The aim is to find the pressure at which the mean nearest-neighbour distance of ReW2MoTe8 (Pm) reaches 2.692 Å, within 0.001 Å. This is determined by calculations with PBE+D3(BJ) in VASP. The setting can take only the values 0, 2, 4 and 6 GPa, and no others are available for calculation.

At 0 GPa, the first run yields 2.720 Å. At this stage the result was too high. It is known that pressure usually brings the atoms closer together. Accordingly, the search moved to 2 GPa, where the calculated value was 2.710 Å. A straight line through the last two runs reaches the target at about 5.6 GPa. The nearest available setting, 6 GPa, gives 2.692 Å. As this is within the tolerance of the target value, no further runs were made. The search required three runs.